**Locating a target band gap among films that contain aluminium**

A band gap of 0.593 eV, within 0.070 eV, is sought among 13 films that contain aluminium, calculating the candidates one by one with PBEsol in the unnamed code.

The table below lists the mean nearest-neighbour distance of every candidate, taken from earlier calculations.

| candidate | crystal structure | film | mean nearest-neighbour distance (Å) |
|---|---|---|---|
| Al2In3As2P3(11-20) | R3m | 6.1 Å | 2.44 |
| MnAlInCo(110) | – | 8 Å, In at the surface | 2.47 |
| Y2AlRe2Sb(010) | Amm2 | 6.3 Å | 2.66 |
| GaAlP2(110) | I-42d | 7.7 Å | 2.33 |
| Al2Ru(10-10) | CdI2 type | 14.8 Å | 2.51 |
| Al2GaAsP2(010) | Imm2 | 3.9 Å | 2.31 |
| Al2SbP(11-20) | P3m1 | 14.3 Å | 2.43 |
| Al4GaSbAs4(11-20) | R3m | 4.1 Å | 2.42 |
| AlGa4As3P2(100) | I-4m2 | 5.9 Å | 2.39 |
| BaAl4(100) | I4/mmm | 11.3 Å | 2.83 |
| LaAlSi2(11-20) | P-3m1 | 8.3 Å | 2.59 |
| Ga3AlAs4(11-20) | R3m | 8.0 Å | 2.43 |
| Al6Cu3Ir(11-20) | P3m1 | 6.2 Å | 2.46 |

In films that contain aluminium, as earlier results show, the band gap mostly falls as the mean nearest-neighbour distance rises, being smaller where the mean nearest-neighbour distance is larger, and the choice follows this.

1. For Y2AlRe2Sb(010), the first candidate, the band gap comes out as 0.000 eV.
2. The result is too low, which points to a smaller mean nearest-neighbour distance. The next candidate is therefore Al2Ru(10-10), with a mean nearest-neighbour distance of 2.51 Å, and it gives 0.000 eV.
3. This result is too low, so a crystal with a smaller mean nearest-neighbour distance is taken next: Al4GaSbAs4(11-20), with a mean nearest-neighbour distance of 2.42 Å. It gives 1.664 eV.
4. A linear estimate from the last two results places the target near a mean nearest-neighbour distance of 2.48 Å. The closest remaining candidate is MnAlInCo(110) (2.47 Å), which gives 0.000 eV.
5. A straight line through the two latest results suggests a mean nearest-neighbour distance near 2.45 Å. The remaining crystal closest to it is Al6Cu3Ir(11-20) (2.46 Å), with a result of 0.000 eV.
6. Since the result is too low, Al2SbP(11-20) is taken next, with its smaller mean nearest-neighbour distance of 2.43 Å. It gives 0.631 eV.

This crystal is therefore the one sought, found after six runs.